### Selecting among crystals that contain germanium by band gap

Which of 13 crystals that contain germanium has a band gap of 1.987 eV, within 0.020 eV? The band gap is determined for one candidate at a time with VASP 6.6.1 using TPSS. Structural relaxation preceded the calculations and was performed with PBE.

The mean atomic mass of every candidate is already known and is listed in the following table.

| candidate | structure | mean atomic mass (u) |
|---|---|---|
| Zr4Si3Ge | P2/m | 65 |
| PdIrGe2 | Pmc2_1 | 111 |
| RuGe | P2_13 | 87 |
| TiPd3Si3Ge | Pm | 66 |
| Si7Ge | P-43m | 34 |
| Sc2ZrGeO7 | Cmc2_1 | 33 |
| Si3Ge | P3m1 | 39 |
| Pt2SiGe | Pmc2_1 | 123 |
| Si3Ge | P2_1/m | 39 |
| MnGeS2 | C2/m | 48 |
| SiGe5 | Imm2 | 65 |
| GeSnTeSe | Cm | 99 |
| NiPdGe | P4/nmm | 79 |

The choice of candidates was guided by earlier results for crystals that contain germanium, in which a higher mean atomic mass is mostly accompanied by a smaller band gap.

1. Zr4Si3Ge is taken as the first candidate and yields 0.000 eV.
2. Since the target is undershot, the next candidate is Sc2ZrGeO7, whose mean atomic mass is lower at 33 u, and it returns 1.988 eV.

As this result meets the target within the tolerance, this crystal is the one being looked for, and the search was complete after two runs.